**Searching among crystals with the cubic Laves structure for a given Young's modulus**

We look for a Young's modulus of 76.1 GPa, within 5.0 GPa, among 11 crystals with the cubic Laves structure. The candidates are calculated one after the other with r2SCAN, run in VASP. Earlier calculations give the mean nearest-neighbour distance of each candidate. The table below lists these values.

```
candidate,mean nearest-neighbour distance (Å)
ScAl2,2.8248
CaNi2,2.6630
YPt2,2.8605
LaAl2,3.0379
YAl2,2.9352
SrAl2,3.0868
ZrCo2,2.5571
BaAl2,3.1776
NbW2,2.7983
ThPt2,2.9174
CaPt2,2.8640
```

We can make use of earlier results for crystals with the cubic Laves structure. In those, the mean nearest-neighbour distance and the Young's modulus mostly move in opposite directions, so a larger mean nearest-neighbour distance points to a lower Young's modulus.

The first candidate is CaPt2, which gives 166.4 GPa. That is too high, so next we pick a crystal with a larger mean nearest-neighbour distance: BaAl2, at 3.1776 Å. It gives 79.1 GPa. That is close enough to 76.1 GPa, and the search ends with this crystal.